Using MACE-MPA-0 in MACE, we determine the pressure at which Zn2TeSe (P3m1) attains a change in volume per atom of −3.52 %, to within 0.40 %. We compute this quantity only at 2, 4, 6 and 8 GPa.

We start at 8 GPa and obtain −11.62 %. Because the first run sits at an extreme setting and its value falls short of the target, every remaining candidate lies on one side. The next run uses 4 GPa and yields −6.80 %. A straight line through the last two runs reaches the target at about 1.3 GPa. The nearest available setting, 2 GPa, gives −3.73 %. The result meets the tolerance, and no further runs are needed.

The table below lists all runs described above in the order in which we performed them.

| pressure (GPa) | change in volume (%) |
|---|---|
| 8 | −11.62 |
| 4 | −6.80 |
| 2 | −3.73 |